At which strain along [1-100] under uniaxial stress does the minimum direct gap of Sc2Ge2Te5 (P-3m1) come to 0.77 eV, within 0.01 eV? The question was answered with LDA calculations carried out in Quantum ESPRESSO. Before these calculations, all structures were relaxed with rev-vdW-DF2. Runs are available at 0, +1, +2 and +3 % and at no other settings, which means the setting in question can only be one of these.

Starting at +2 %, the calculation gives 0.66 eV. The result falls short of the target, and a second point is needed to tell which way to move. At +1 %, the value is 0.72 eV. A linear estimate from the last two results places the target near +0.2 %. The closest setting available is 0 %, where the value is 0.77 eV. The result is within the tolerance of the target, which concludes the search.